Finding the biaxial strain in the (10-10) plane that gives LuYAl2O6 (P-3m1) a specified minimum direct gap

The task is to find the biaxial strain in the (10-10) plane at which the minimum direct gap of LuYAl2O6 (P-3m1) reaches 3.73 eV, within 0.01 eV. This is answered by calculations with PBEsol in GPAW. The settings for which runs can be made are limited to -2, -1, 0, +1 and +2 %. Values between or beyond these cannot be calculated.

At 0 %, the first calculation yields 3.86 eV. The value is too high, but the direction in which to move is not yet known. A second run is therefore made at -1 %, giving 3.91 eV. A linear estimate from the last two results places the target at about +2.6 %. The closest setting available, +2 %, gives 3.74 eV. This result is acceptable within the tolerance, which ends the search.